### Finding the pressure that gives Th5Sb3 (P6_3/mcm) a chosen mean nearest-neighbour distance

At which pressure does the mean nearest-neighbour distance of Th5Sb3 (P6_3/mcm) come to 3.1856 Å, within 0.0040 Å? The following runs with r2SCAN in VASP settle this. Calculations are available only at the following settings: 0, 2, 4 and 8 GPa.

The first run, at 8 GPa, gives 3.1210 Å. The next run uses 2 GPa. It was chosen because the value so far is too low and because pressure usually brings the atoms closer together. The result is 3.1724 Å.

Fitting a straight line to the last two runs places the target at about 0.5 GPa. We take 0 GPa, the nearest available setting, which yields 3.1935 Å. The workflow stops here and reports that no setting reaches the target. The target of 3.1856 Å lies between the results of the adjacent settings 0 GPa and 2 GPa, and neither is within the tolerance. Of the two, 0 GPa is closer, giving 3.1935 Å. A linear estimate between them suggests about 0.7 GPa.